# The electron affinity of GeO2 (rutile) as a function of thickness of a film with (100) faces

We determine the thickness of a film with (100) faces at which the electron affinity of GeO2 (rutile) reaches 6.26 eV, within 0.01 eV, using LDA calculations in GPAW 26.7.0. All structures used here were relaxed beforehand with r2SCAN. Calculations are available only at 4.4, 6.6, 8.9 and 11.1 Å.

Starting at 11.1 Å, we obtain 6.53 eV. The first run sat at the edge of the available settings and exceeded the target. The search therefore moved inward to 6.6 Å, where the result was 6.37 eV. The direction was correct but the step too small. The run at 4.4 Å, beyond the last one, yields 6.26 eV. With this, the search for 6.26 eV is complete after three runs.